Our target is a mean nearest-neighbour distance of 2.194 Å for Hf2SN2 (P-3m1), within 0.002 Å. We vary the pressure and calculate each setting with PET-OMAD-S in UPET 0.3.1. Here the calculation accepts only a few settings, namely 0, 3, 6, 9 and 12 GPa.

Our first setting is 0 GPa. It gives 2.237 Å. The last value is too high, and pressure usually brings the atoms closer together. So we step to 3 GPa, where the calculation returns 2.225 Å. A straight line through the last two runs reaches the target at about 10.8 GPa. The nearest available setting is 12 GPa, which gives 2.195 Å. This is within the tolerance, so the search stops here.

The table below lists every run described above, in the order in which we made them.

```
pressure (GPa)  mean nearest-neighbour distance (Å)
0                                             2.237
3                                             2.225
12                                            2.195
```